Search over biaxial strain in the (0001) plane for a target band gap in Si3Ge3N8 (R3)

The target is a band gap of 3.14 eV for Si3Ge3N8 (R3), with a tolerance of 0.03 eV. We vary the biaxial strain in the (0001) plane and compute each setting with PBEsol in VASP. We restrict the calculations to the settings -1.5, -0.75, 0, +0.75 and +1.5 %, since the setup admits no others.

Starting at 0 %, we find 3.05 eV. This is too low, and one run does not show which way to go, so we make a second run at +1.5 %. It gives 2.66 eV.

Wrong direction. The next run goes to -1.5 %, on the opposite side, and returns 3.21 eV. The target lies between the results at -1.5 % and 0 %, so we run next at -0.75 %, between them. It gives 3.14 eV. The value falls within the tolerance. We stop the search.